The task is to find the biaxial strain in its plane at which the film height of Sb2S3 (single layer) reaches 5.00 Å, within 0.01 Å. MACE-MPA-0 calculations in MACE 0.3.16 provide the answer. The setup permits calculations at -1.5, -0.75, 0, +0.75 and +1.5 % and at no other settings.

At 0 %, the first run yields 4.86 Å. The value falls short of the target. A single run gives no direction, so we try +0.75 % next and get 4.79 Å. From the last two runs, a linear estimate gives about -1.50 %. The closest setting is -1.5 %, and it gives 5.00 Å. This is close enough to 5.00 Å to meet the tolerance, so no further runs follow.